We look for the pressure that gives Hf2Nb2VC5 (R3m) a mean nearest-neighbour distance of 2.2051 Å, within 0.0005 Å, using PBEsol calculations in VASP. The available runs cover 0, 1.5, 3 and 4.5 GPa and nothing in between.

A first run at 0 GPa returns 2.2087 Å. It is known that pressure usually brings the atoms closer together. With the current value too high, the search moves to 3 GPa and obtains 2.2013 Å. A linear estimate based on the last two runs lands at about 1.5 GPa, so the next run uses 1.5 GPa, the nearest available setting. It gives 2.2050 Å. This result falls inside the tolerance, and the search stops here.